For AlGa3As2N2 (P3m1), which pressure brings the change in volume per atom to -8.899 %, within 0.300 %? Each trial is a PBE calculation in VASP. The available settings are 2.5, 5, 7.5 and 10 GPa. There are no runs at any other setting.

We start at 2.5 GPa. That gives -2.719 %. We started at one end of the settings and landed too high. So the search continues on the only side left, with 7.5 GPa, giving -7.192 %. A linear estimate from the last two runs gives about 9.4 GPa. The closest available setting is 10 GPa, and it gives -9.069 %. That meets the target of -8.899 % within the tolerance, which ends the search.